Aim of this experiment: find the pressure that brings the lattice parameter c of LaLuAl2O6 (I-42m) to 7.495 Å (tolerance 0.005 Å). Method: PBE, as implemented in Quantum ESPRESSO. The runs can only be carried out at the following settings: 0, 3, 6 and 12 GPa.

At 0 GPa, the first calculation gives 7.544 Å. Known from physics: pressure usually shortens the lattice parameters. With the current value too high, the search moves to 6 GPa and obtains 7.495 Å. With this, the target of 7.495 Å is met within the tolerance, and the search stops.